Problem: which of 10 crystals that contain thallium has a band gap of 1.8 eV, within 0.1 eV? I calculate the band gap with LDA in the unnamed code, one candidate at a time. I use the known mean atomic mass of the candidates, given in the following table.

| candidate | mean atomic mass (u) |
|---|---|
| TlBr (zinc blende) | 142 |
| Tl4HgI6 (P4/mnc) | 162 |
| TlBr (Fm-3m) | 142 |
| Tl2O (R-3m) | 142 |
| TlPt (P6/mmm) | 200 |
| SrTl (CsCl type) | 146 |
| TlBr (CsCl type) | 142 |
| Tl2Te (antifluorite) | 179 |
| TlF (Pbcm) | 112 |
| TlCl (rock salt) | 120 |

In earlier results for crystals that contain thallium, the band gap is mostly smaller when the mean atomic mass is higher. This tells me which candidate to try.

The first candidate is TlPt. Its band gap is 0.0 eV. The value is too low, so the next candidate is SrTl, with a lower mean atomic mass of 146 u. It yields 0.0 eV. To bring the value up I need a lower mean atomic mass, so I calculate TlF (112 u) and find 2.8 eV. The straight line through the last two results crosses the target at a mean atomic mass of about 124 u. I therefore calculate TlCl (120 u), which gives 1.7 eV. This is the crystal I was looking for, found after four runs.